**Finding the share of Ba replaced by Ca that gives Ba3SrNb2O9 (P-3m1) the desired density**

At which share of Ba replaced by Ca does the density of Ba3SrNb2O9 (P-3m1) come to 4.0 g/cm³, within 0.1 g/cm³? The question was answered with HSE06 calculations carried out in the unnamed code. Runs are available at 0, 33.3, 66.7 and 100 % and at no other settings, which means the setting in question can only be one of these.

The search begins at 0 %, where the result is 5.9 g/cm³.

With the first run placed at an extreme setting and its result too high, the remaining choices all lay on one side of it. The search therefore continued with 33.3 %, and the result there was 5.3 g/cm³.

The result moved toward the target without reaching it, so the search goes on to 100 %, where the value is 4.0 g/cm³.

This lies within the tolerance, so the search ends here after three runs.